**Thickness of a film with (10-10) faces as a means to set the mean nearest-neighbour distance of CuCl (wurtzite)**

Using MACE with MACE-MPA-0, we search for the thickness of a film with (10-10) faces that brings the mean nearest-neighbour distance of CuCl (wurtzite) to 2.290 Å within 0.001 Å. The accessible settings are restricted to 6.6, 10, 13.3 and 16.6 Å.

The run at 6.6 Å returns 2.277 Å. An end setting was tried first, and its result fell below the target. Settings on one side are left, so 13.3 Å is run next, yielding 2.297 Å.

Between 6.6 Å and 13.3 Å lies the target, and at 10 Å, between them, the value is 2.289 Å. This is within tolerance, and the search ends.

Runs are summarized below in the sequence in which they were carried out.

| thickness (Å) | mean nearest-neighbour distance (Å) |
|---|---|
| 6.6 | 2.277 |
| 13.3 | 2.297 |
| 10 | 2.289 |